Target: a change in volume per atom of -1.786 % for TaNb2VO10 (Cm), within 0.400 %, to be reached by adjusting the pressure. Runs use r2SCAN in VASP. Runs are possible only at 2, 4, 6 and 8 GPa.

Run one is at 6 GPa and gives -6.427 %. The result lies below the target, so a second run at 8 GPa is needed to find the direction. It gives -9.592 %. By a straight line through the last two points, the target lies at about 3.1 GPa. The run at 4 GPa, the closest setting available, gives -4.129 %. The last two runs give a linear estimate of about 2.3 GPa. Nearest available: 2 GPa, with -1.942 %. This is within the tolerance, so the search ends.